**Selecting from sheets that contain tellurium by electron affinity**

The aim is to find, among 11 sheets that contain tellurium, a crystal whose electron affinity is 4.72 eV to within 0.02 eV. The electron affinity was computed with r2SCAN in VASP 6.6.1, one candidate at a time. We did not relax the structures again. They had already been relaxed with r2SCAN+rVV10. Earlier calculations give the band gap of every candidate. These values are collected in the table below.

| candidate | form | band gap (eV) |
|---|---|---|
| Sb4Te3Se3 | single layer | 0.423 |
| GeSnBi4Te8 | 2 layers | 0.829 |
| PbSb2Te4 | single layer | 1.018 |
| WMoTe4 | single layer | 1.170 |
| GeBi2Te4 | single layer | 1.193 |
| GeSnSb4Te8 | 2 layers | 0.490 |
| SnBiSbTe4 | 2 layers | 0.627 |
| WTe2 | 2 layers | 1.115 |
| MoTe4Br | single layer | 1.263 |
| SnTe | single layer | 0.946 |
| SnSb2Te4 | single layer | 0.778 |

For sheets that contain tellurium, earlier results indicate that the electron affinity is mostly smaller where the band gap is larger. The choice of candidates follows this trend.

For the first candidate, GeSnSb4Te8, the calculation yields an electron affinity of 4.21 eV. This is too low, so the next candidate should have a smaller band gap. We chose Sb4Te3Se3, with a band gap of 0.423 eV, which gives 4.71 eV. This crystal therefore meets the requirement, and no further candidates need to be calculated.